### AlFeP2S6 (single layer): ionisation energy controlled by strain along a shortest lattice vector under uniaxial stress

The question is which strain along a shortest lattice vector under uniaxial stress gives AlFeP2S6 (single layer) an ionisation energy of 4.418 eV, allowing 0.004 eV. It is settled by PBEsol calculations in VASP. Calculations are available only at the following settings: -2.4, -1.2, 0, +1.2 and +2.4 %.

A first calculation at -2.4 % returns 4.402 eV.

Too low a value at the very first setting, which lies at one end of the range, leaves settings on one side only. Of these, 0 % is tried next and gives 4.442 eV.

Drawing a straight line through the two latest results puts the target near -1.4 %. At -1.2 %, the nearest setting, the result is 4.420 eV.

Here the result is close enough to 4.418 eV to fall within the tolerance, which ends the search.

For reference, the runs appear here in the order in which they were made.

| strain (%) | ionisation energy (eV) |
|---|---|
| -2.4 | 4.402 |
| 0 | 4.442 |
| -1.2 | 4.420 |